Goal: find the biaxial strain in the (001) plane that brings the density of Si5C3 (P-43m) to 2.997 g/cm³, give or take 0.010 g/cm³. Method: PBE, code: VASP. Calculations can be done at -3, -1.5, 0, +1.5 and +3 %, and at no other setting.

Starting point: 0 %, which gives 2.886 g/cm³.

The value so far is too low. Since stretching a crystal usually lowers its density, the next setting to try is -1.5 %, which gives 2.942 g/cm³.

Drawing a straight line through the last two points puts the target near -3.0 %. So we go to -3 %, which gives 3.003 g/cm³.

That is within the tolerance, so the search ends here.

All runs from the steps above are gathered here in order of execution.

| strain (%) | density (g/cm³) |
|---|---|
| 0 | 2.886 |
| -1.5 | 2.942 |
| -3 | 3.003 |